This report covers a search among 15 crystals of space group Immm for a Grüneisen parameter of 2.34 within 0.05. Each candidate is calculated separately with PBEsol in Quantum ESPRESSO 7.5. For each candidate, the Debye temperature from earlier calculations is as follows.

| candidate | elastic Debye temperature (K) |
|---|---|
| VPd2 | 410.2 |
| Ba5Se4S | 220.5 |
| NaO | 450.3 |
| Cu2Pt | 303.1 |
| NiCu2 | 421.4 |
| SiSn3O8 | 560.8 |
| Rb6TeSe2 | 131.2 |
| Si3GeO8 | 1013.5 |
| Hf3SiO8 | 521.9 |
| Mg5Se4S | 415.8 |
| Al2Cu | 367.3 |
| VPt2 | 383.3 |
| CoW2B2 | 600.4 |
| SiGe3O8 | 799.0 |
| InTe | 208.5 |

For crystals of space group Immm, earlier results link a higher Debye temperature to a mostly smaller Grüneisen parameter. The next candidate is chosen on that basis.

CoW2B2 is calculated first and gives 1.76. The value falls short of the target. Next is Cu2Pt, which has a lower Debye temperature (303.1 K). Result: 2.20. By a linear estimate the target corresponds to a Debye temperature of about 208.5 K. The nearest remaining candidate, InTe (208.5 K), gives 2.38. The value agrees with 2.34 within tolerance, which identifies this crystal as the one being searched for.